**NiB (NiAs type): finding the biaxial strain in the (0001) plane that gives the wanted density**

Our target is a density of 6.87 g/cm³ for NiB (NiAs type), within 0.01 g/cm³. We vary the biaxial strain in the (0001) plane and calculate each setting with PBEsol in VASP. At present the workflow accepts just the settings 0, +1, +2 and +3 %.

We begin with a run at 0 %, which gives 6.92 g/cm³. The current value is too high, and stretching a crystal usually lowers its density. The next run therefore uses +2 % and returns 6.81 g/cm³.

By a linear estimate, the target lies at about +0.9 %. The run at +1 %, the nearest available setting, gives 6.87 g/cm³. The run at +1 % gives 6.87 g/cm³ and meets the target of 6.87 g/cm³. The search takes three runs.